**Poisson's ratio of CaS (rock salt) as a function of pressure**

Using PBEsol in Quantum ESPRESSO 7.5, I searched for the pressure at which CaS (rock salt) has a Poisson's ratio of 0.236, within 0.001. I can only run the calculation at the following settings: 0, 1, 2, 3 and 4 GPa.

A first calculation at 0 GPa gives 0.222. The first run was at an extreme setting and gave a value that was too low. Only settings on one side of it remain, so I continued with 1 GPa, which gives 0.229.

The linear estimate from the last two runs is about 2.0 GPa. I used 2 GPa, the nearest setting available, and it gives 0.235. The result meets the target of 0.236 within the tolerance, so the search ends after three runs.

All runs are collected in the following table in the order in which they were carried out.

\begin{tabular}{lr}
\hline
pressure (GPa) & Poisson's ratio \\
\hline
0 & 0.222 \\
1 & 0.229 \\
2 & 0.235 \\
\hline
\end{tabular}